This section determines the pressure at which NbAl2 (I4/mmm) has a lattice parameter a of 3.098 Å, within 0.003 Å, using PBE in CP2K. Only the following settings are available for the runs: 0, 3, 6 and 9 GPa.

The search begins at 0 GPa, which gives 3.121 Å. Because pressure usually shortens the lattice parameters, a value that is too high calls for a move toward 6 GPa. The run there gives 3.073 Å. A straight line through the last two runs reaches the target at about 2.9 GPa. The nearest available setting is 3 GPa, which gives 3.096 Å. The target of 3.098 Å is met within the tolerance, and no further runs are needed.